# Finding the biaxial strain in the (0001) plane that gives Mn2SbPSe6 (R3) a chosen strain normal to the plane

The question is which biaxial strain in the (0001) plane brings the strain normal to the plane of Mn2SbPSe6 (R3) to −1.2 %, within 0.3 %. Calculations with rVV10 in the unnamed plane-wave code answer it. Runs are possible only at -2.4, -1.2, +1.2 and +2.4 %.

The search starts at −1.2 %. The result is 1.4 %. The value so far is too high. It is known that a crystal that is stretched in a plane usually gets thinner across it. This points to +1.2 %. The run there gave −1.2 %. The result lies within the tolerance. No further runs are needed.